Search over biaxial strain in the (10-10) plane for the target in-plane stress of Ti4AlInO2 (P-6m2)

Runs with PBE in Quantum ESPRESSO 7.5 determine at which biaxial strain in the (10-10) plane the in-plane stress of Ti4AlInO2 (P-6m2) equals 4.26 GPa, within 0.40 GPa. Our setup supports runs at -1.6, -0.8, +0.8 and +1.6 % only.

The first run, at -1.6 %, gives -4.30 GPa. Because more stretching needs more tensile stress, a result that is too low points to +0.8 % as the next setting. That run gives 2.23 GPa.

A straight line through the two latest results meets the target near +1.55 %, so the next run uses +1.6 % and returns 4.40 GPa. The target of 4.26 GPa is met within the tolerance, so no further run is needed.